At which biaxial strain in the (0001) plane does the mean nearest-neighbour distance of AlGaIn2O6 (P-6m2) reach 1.974 Å, within 0.001 Å? Calculations with PBEsol in SIESTA answer this. Calculations can be done at -1, 0, +1 and +2 % and at no other setting.

A first calculation at +1 % yields 1.977 Å. It is known that stretching a crystal usually moves its atoms apart. With the current value too high, the search continues at -1 %, which yields 1.970 Å. By a linear estimate from the last two runs, the target lies at about +0.1 %. The next run is at 0 %, the nearest available setting, and gives 1.974 Å. With this value the target of 1.974 Å is met, and no further run is needed.